### Setting biaxial strain in the (11-20) plane so that LiAlO2 (R-3m) has the wanted mean nearest-neighbour distance

Which biaxial strain in the (11-20) plane gives LiAlO2 (R-3m) a mean nearest-neighbour distance of 1.9491 Å, within 0.0005 Å? Each run is a rigid-ion Morse calculation in LAMMPS. The available settings are -0.8, 0, +0.8 and +1.6 %, and no runs can be made at other values.

Starting at −0.8 %, the result is 1.9317 Å. So far the result is too low. Because stretching a crystal usually moves its atoms apart, the search moves to 0 %. The result there is 1.9477 Å.

Still short of the target. Going further, to +0.8 %, gives 1.9490 Å. That is near enough to 1.9491 Å, so the search ends after three runs.